Goal: a mean nearest-neighbour distance of 2.402 Å for PdIrSi2 (Pmn2_1), within 0.001 Å, by tuning the biaxial strain in the (001) plane. Calculations: r2SCAN in VASP. My runs have to be done at one of -3, -1.5, 0, +1.5 and +3 %.

Run 1 at -1.5 %: 2.392 Å. So far the result is too low. I know that stretching a crystal usually moves its atoms apart, so the next setting to try was +1.5 %. It gave 2.402 Å. Close enough to 2.402 Å. Search done.